Minimum direct gap of Ca3PCl3 (Pm-3m) as a function of biaxial strain in the (001) plane

At which biaxial strain in the (001) plane does the minimum direct gap of Ca3PCl3 (Pm-3m) come to 2.019 eV, within 0.020 eV? I used r2SCAN+rVV10 calculations in VASP to find out. For the structures I relied on a prior relaxation with PBEsol. My runs can be set up at -3, -1.5, 0, +1.5 and +3 % and nowhere else.

A first calculation at 0 % gives 2.076 eV.

Too high, but from one run alone I could not tell which way to move. A second run at -3 % gives 1.876 eV.

A straight line through the two latest runs points to about -0.9 %. The nearest available setting is -1.5 %, where I obtained 1.983 eV.

Neither -1.5 % nor 0 % gives a result within the tolerance, although 2.019 eV lies between the two, and no setting lies between them. I report -1.5 % as the closest, at 1.983 eV. A straight line through both results meets 2.019 eV at about -0.9 %.